# Finding the share of Mg replaced by Pb that sets the lattice parameter c of Mg2Au3 (P-3m1)

At which share of Mg replaced by Pb does the lattice parameter c of Mg2Au3 (P-3m1) reach 5.694 Å, within 0.009 Å? Calculations with PET-OMat-S in UPET 0.3.1 answer this. Only the values 0, 8.33, 16.67 and 25 % can be sampled in the calculations.

The first run, at 8.33 %, gives 5.711 Å. This is too high. One run does not show which way to go, so a second run is made at 16.67 %. It gives 5.746 Å. The last change moved the value away from the target. At 0 %, on the other side, the result is 5.667 Å. None of the available settings fits. The target of 5.694 Å lies between the results of the neighbouring settings 0 % and 8.33 %. Neither is close enough. The best is 8.33 %, which gives 5.711 Å. By a straight line, the target would be reached at about 5.1 %.